**Target mean nearest-neighbour distance of Ti (P6/mmm) and the corresponding strain along [0001] under uniaxial stress**

Calculations with HSE06 in the unnamed plane-wave code were used to find the strain along [0001] under uniaxial stress at which Ti (P6/mmm) attains a mean nearest-neighbour distance of 2.6954 Å, within 0.0010 Å. Results can be obtained at -1.5, -0.75, 0, +0.75 and +1.5 %, and at no other settings.

Initially, a value of 2.7050 Å was obtained at +1.5 %. The result up to this point was too high. This, together with the fact that stretching a crystal usually moves its atoms apart, led to +0.75 % being calculated next, and 2.7000 Å was obtained.

A straight line through the last two runs reaches the target at about +0.06 %. The nearest available setting, 0 %, gave 2.6948 Å. This lies within the tolerance, and the search was ended after three runs.

The table below gives every run in the sequence in which it was carried out.

| strain (%) | mean nearest-neighbour distance (Å) |
|---|---|
| 1.5 | 2.7050 |
| 0.75 | 2.7000 |
| 0 | 2.6948 |